The question addressed was which of 10 crystals that contain chlorine would have an elastic constant C33 of 33 GPa with a tolerance of 4 GPa. Calculations with PET-OMat-S in UPET were performed on one candidate at a time. The following table records the formation energy of the candidates, taken from calculations made earlier.

| candidate | structure | formation energy (eV/atom) |
|---|---|---|
| K2CdCl4 | I4/mmm | -1.7362 |
| Zr2NCl | P-6m2 | -1.1935 |
| Cu2NCl | P3m1 | 0.2035 |
| KYBr2Cl2 | R3m | -2.1234 |
| Li3AuCl4 | I4/mmm | -1.4423 |
| NaCuCl2 | P4/mmm | -1.1091 |
| BaHfPCl | R3m | -1.2083 |
| Ni3Sn2PCl | R3m | -0.2975 |
| RbNiCl3 | P6_3/mmc | -1.3545 |
| RbAgCl2 | P-3m1 | -1.2665 |

Among crystals that contain chlorine, a higher formation energy had been found mostly to go with a higher elastic constant C33 in earlier results. The search made use of this trend. KYBr2Cl2 was calculated first, and its elastic constant C33 was found to be 26 GPa. As the value fell short of the target, the next candidate was Li3AuCl4, whose formation energy was higher at -1.4423 eV/atom. The result was 29 GPa. The value agreed with the target of 33 GPa, so this crystal was taken as the one sought.